Among 14 crystals of space group F222, I searched for one with a maximum zone-centre phonon frequency without LO shift within 5.00 cm⁻¹ of 440.50 cm⁻¹, calculating the candidates one at a time with PET-OMat-S in UPET.

The following table shows, for every candidate, the mean nearest-neighbour distance known from earlier calculations.

| candidate | mean nearest-neighbour distance (Å) |
|---|---|
| TiTaSi2Ge2 | 2.595 |
| TiWSi2Ge2 | 2.571 |
| Ga2Si3Ge | 2.571 |
| ZnCdBi4 | 2.894 |
| TiNiSi4 | 2.526 |
| ScVSi4 | 2.551 |
| TiTaAl4 | 2.733 |
| ZrNiSi2Ge2 | 2.676 |
| TiVGe4 | 2.605 |
| TiNbSi4 | 2.551 |
| ZrWSi4 | 2.573 |
| TiNbAl4 | 2.732 |
| HfTaSi4 | 2.592 |
| ZrHfSi4 | 2.651 |

I relied on a trend seen in earlier results for crystals of space group F222: where the mean nearest-neighbour distance is larger, the maximum zone-centre phonon frequency without LO shift mostly falls.

The first candidate is TiTaSi2Ge2, and its maximum zone-centre phonon frequency without LO shift comes out as 359.13 cm⁻¹. Since the result is too low, the next candidate has a smaller mean nearest-neighbour distance. I chose TiNiSi4 (2.526 Å), which gives 438.36 cm⁻¹. So this is the crystal that the search was meant to find, reached after two runs.